The task here is to find the pressure at which the band gap of Cs2AgSbCl6 (Fm-3m) comes to 1.47 eV, within 0.02 eV. We answer it by calculation with r2SCAN in VASP 6.6.1. We are restricted to the settings 0, 2, 4 and 6 GPa, since these are the only ones for which calculations can be run.

The search starts at 0 GPa, where the calculation gives 1.62 eV. The first run used a setting at one end of the available range, and its value came out too high. Only the settings on one side of it therefore remain, and the next is 4 GPa, which gives 1.37 eV. A straight line through the last two points meets the target at about 2.4 GPa. The nearest available setting, 2 GPa, yields 1.48 eV. This is close enough to the target, and no further run is needed.